# Density of Nb3Al (Pm-3n) as a function of biaxial strain in the (110) plane

Calculations with UPET at the PET-OMat-S level are used to find the biaxial strain in the (110) plane at which Nb3Al (Pm-3n) has a density of 7.190 g/cm³ ± 0.005 g/cm³. The permitted settings are -1, -0.5, 0, +0.5 and +1 %. No other values can be requested.

The search starts at 0 %, which gives 7.167 g/cm³.
Value so far: too low. Physically, stretching a crystal usually lowers its density. The search therefore moves to −0.5 %, with the result 7.192 g/cm³.
The result matches 7.190 g/cm³ within the tolerance. The search ends after two runs.
An exact value of 7.190 g/cm³ corresponds, by interpolation, to about −0.460 %.